The uniaxial stress of CdSe (rock salt) is to be brought to -1.58 GPa (tolerance 0.10 GPa) by varying the strain along [001] under uniaxial stress. Each run uses r2SCAN in GPAW. Available settings for the runs: -1.5, -0.75, +0.75 and +1.5 %. No other values can be run.

At +0.75 % the first run gives 0.68 GPa.

With the value too high, -1.5 % is taken next, since more stretching needs more tensile stress. Obtained: -1.56 GPa.

Search complete after two runs: -1.5 %, with -1.56 GPa.